This section seeks the strain along [0001] under uniaxial stress that brings the mean nearest-neighbour distance of Al2Cu2Au3Pd2 (P3m1) to 2.5800 Å within 0.0010 Å, using a series of SevenNet-0 calculations in SevenNet. The set of settings at which calculations were possible is limited to -0.75, 0, +0.75 and +1.5 %.

The starting point is 0 %, for which the calculation returns 2.5901 Å.

At this stage the result is too high. It is known that stretching a crystal usually moves its atoms apart, and the search therefore moves to -0.75 %. This setting gives 2.5800 Å.

With this result inside the tolerance, the search is complete after two runs.